The question is which of 15 crystals that contain arsenic has a Debye temperature of 668 K, within 8 K. The Debye temperature is calculated for one candidate at a time with LDA in Quantum ESPRESSO 7.5. The table below gives the known mean atomic mass of every candidate.

| candidate | structure | mean atomic mass (u) |
|---|---|---|
| Al2AsP | R-3m | 39.96 |
| ScAs | rock salt | 59.94 |
| NbAs | WC type | 83.91 |
| La4Sb3As | Pm-3m | 124.48 |
| Al4Sb3As | P3m1 | 68.52 |
| Al2AsP | I-42d | 39.96 |
| Al3AsP2 | P3m1 | 36.30 |
| GaAs | zinc blende | 72.32 |
| Y4AsP3 | Pm-3m | 65.43 |
| Al4Sb3As | P-43m | 68.52 |
| Al2AsP | P-4m2 | 39.96 |
| AlB3As2P2 | R3m | 33.90 |
| Al4AsP3 | P-43m | 34.47 |
| In3AsP2 | I-4m2 | 80.22 |
| TiAs | rock salt | 61.39 |

Earlier results for crystals that contain arsenic show that those with a higher mean atomic mass mostly have a lower Debye temperature. This guides the choice of the next candidate.

Al4Sb3As (P-43m) is calculated first and gives 307 K. The value lies below the target. Choosing a lower mean atomic mass, the next candidate is AlB3As2P2 at 33.90 u, giving 670 K. With this result the search among the crystals is complete, after two runs.